## Finding a prescribed band gap within crystals that contain magnesium

Which of 11 crystals that contain magnesium has a band gap of 1.5 eV, to within 0.1 eV? To answer this, the band gap is calculated for one candidate at a time, with r2SCAN in GPAW 26.7.0. Earlier calculations give the formation energy for every candidate, as set out in the following table.

```
candidate     structure  formation energy (eV/atom)
Mg2CdWSe6          Imm2                      −0.564
MgGeAs2           I-42d                      −0.367
MgZnCd2S4            Cm                      −1.059
Mg4Cd4Te5Se3         Pm                      −0.907
CaMgHN            I-4m2                      −0.704
MgZnSe2            R-3m                      −0.976
MgCr4CoO8         F-43m                      −2.339
Mg2SiSnO6            Cm                      −2.500
Mg3Zn3Se4S2      Pmn2_1                      −1.201
MgZnO2            Fd-3m                      −2.241
Mg3Zn3Te5Se        P3m1                      −0.817
```

Earlier results for crystals that contain magnesium show that those with a higher formation energy mostly have a smaller band gap. This guides the choice of the next candidate.

First, MgZnCd2S4 is calculated, giving 2.1 eV. That is too high, so the next candidate is a crystal with a higher formation energy: Mg2CdWSe6, whose formation energy is −0.564 eV/atom. It gives 0.4 eV. The last two results, taken on a straight line, point to a formation energy of about −0.884 eV/atom. We therefore take Mg4Cd4Te5Se3, whose formation energy of −0.907 eV/atom is nearest, and obtain 1.7 eV. Assuming a straight line through the last two results gives an estimated formation energy of −0.854 eV/atom. Of the candidates still open, Mg3Zn3Te5Se, with −0.817 eV/atom, is closest. It gives 1.5 eV. Since this agrees with 1.5 eV, the crystal sought has been found, after four runs.